We look for the biaxial strain in the (0001) plane at which LaSeF (P6_3/mmc) has an electronic permittivity of 6.514, within 0.004, and run PBEsol calculations in VASP to find it. The data set contains runs at -1, 0, +1 and +2 % only.

We start at +2 % and obtain 6.502.

The search opens at the extreme setting, and the result falls short of the target. Settings on one side are all that is left, and the next run, at +1 %, yields 6.522.

No setting meets the target. The results at +1 % and +2 %, two neighbouring settings, bracket 6.514, but neither lies within the tolerance. The closest is +1 %, with 6.522, and a straight line between the two results reaches the target at about +1.4 %.